### Maximum zone-centre phonon frequency without LO shift of crystals that contain scandium: search for a target value

To identify a crystal with a maximum zone-centre phonon frequency without LO shift of 235.3 cm⁻¹ (tolerance 20.0 cm⁻¹) among 12 crystals that contain scandium, candidates were calculated sequentially with PBEsol in the unnamed code.

Values of volume per atom for each candidate, from earlier calculations, are listed below.

\begin{tabular}{lr}
\hline
candidate & volume per atom (Å³) \\
\hline
Y2ScAg3O6 (C2/m) & 15.2 \\
ScCd (CsCl type) & 21.2 \\
SrSc2HfO6 (R32) & 12.4 \\
Li12Sc4SO11 (Amm2) & 11.6 \\
ScNbC2 (R-3m) & 11.5 \\
ScInN2 (P4/mmm) & 11.9 \\
Sc4GaInN6 (Pm) & 11.1 \\
Sc6GaN7 (C2/m) & 10.9 \\
YSc2InAs4 (I4/mmm) & 21.8 \\
Y3Sc4N7 (C2/m) & 12.5 \\
Sc3HfN4 (Pm-3m) & 11.1 \\
Sc2Se3 (C2/m) & 23.4 \\
\hline
\end{tabular}

Earlier results for crystals that contain scandium show that those with a larger volume per atom mostly have a lower maximum zone-centre phonon frequency without LO shift. This guides the choice of candidates. The first candidate is Y2ScAg3O6. Its maximum zone-centre phonon frequency without LO shift comes out as 618.7 cm⁻¹. Too high. Moving to a larger volume per atom, the next run is YSc2InAs4 (volume per atom 21.8 Å³), with a result of 236.7 cm⁻¹. This crystal is the one sought, and the search ends.